Which of 15 crystals that contain bismuth attains an elastic constant C13 of 16.29 GPa, within a tolerance of 4.00 GPa? Candidates are calculated in turn, at the SevenNet-l3i5 level in SevenNet. Previous calculations provide the mean nearest-neighbour distance for all of the candidates. These values are given below.

```
candidate	structure	mean nearest-neighbour distance (Å)
RbBiF4	R-3m	2.42
BiAsS4	I4_1/a	2.34
ZnBi2O6	P4_2/mnm	2.12
GaInBi2	P4_2/nmc	3.07
KBiF6	P4_2/mcm	2.12
LiBiO2	P6_3/mmc	1.97
Al4GaBi3O12	R3	1.98
LaTi2BiO6	P4/mmm	2.13
LiBiO3	R-3	2.12
ScTiBi2O6	R3	2.09
ScTi2BiO6	R3	2.05
Fe2BiP	P-6m2	2.42
Sr6GaBiO2	P4/mmm	2.80
GaBiO3	P6_3/mmc	2.04
CuBi2O6	P4_2/mnm	2.07
```

Which candidate to try is decided with reference to crystals that contain bismuth, for which earlier work shows that a larger mean nearest-neighbour distance is mostly accompanied by a lower elastic constant C13.

Starting with LaTi2BiO6, one obtains an elastic constant C13 of 103.50 GPa. The value lies above the target, and Sr6GaBiO2, whose mean nearest-neighbour distance of 2.80 Å is larger, is tried next. The result is 16.03 GPa. The result agrees with the target of 16.29 GPa to within the tolerance, so this crystal is the one required.